The task is to find a strain along [0001] under uniaxial stress for MgZnSe2 (R-3m). At that strain along [0001] under uniaxial stress, the density should be 5.186 g/cm³, within 0.005 g/cm³. Calculations with PBEsol in SIESTA 5.4.2 answer this. The settings at which a calculation may be performed are restricted to -2, -1, 0, +1 and +2 %.

Start at 0 %. The result is 5.224 g/cm³. So far the result was too high. It is known that stretching a crystal usually lowers its density. That pointed to +2 % as the next setting. The run gave 5.172 g/cm³. Draw a straight line through the last two results. It meets the target near +1.5 %. The closest setting is +1 %, which gives 5.198 g/cm³. Between +1 % and +2 % there is no other setting. The target, 5.186 g/cm³, falls between their results. Neither is close enough. The best result is 5.198 g/cm³, from +1 %. Interpolating linearly gives an estimate of about +1.5 %.